At which biaxial strain in the (100) plane does the minimum direct gap of W3MoSe5S3 (Cm) reach 1.164 eV, within 0.009 eV? Calculations with PBE+D3(BJ) in VASP 6.6.1 answer this. The calculations can be done at -1.6, -0.8, 0, +0.8 and +1.6 % only.

At 0 %, the first run yields 1.258 eV.

The value is too high. A single run gives no direction, so we try -1.6 %. The result is 1.160 eV.

With 1.160 eV at -1.6 %, the target is met. This took two runs.